Goal: find the biaxial strain in the (100) plane that brings the minimum direct gap of Na4BrCl3 (I4/mmm) to 4.63 eV, give or take 0.01 eV. Method: PBE, code: Quantum ESPRESSO 7.5. Calculations can be done at -0.75, 0, +0.75 and +1.5 %, and at no other setting.

The first run, at 0 %, gives 4.67 eV. Above target. To learn which way the value moves, we run at +0.75 % as well and obtain 4.63 eV. That is within the tolerance, so the search ends here.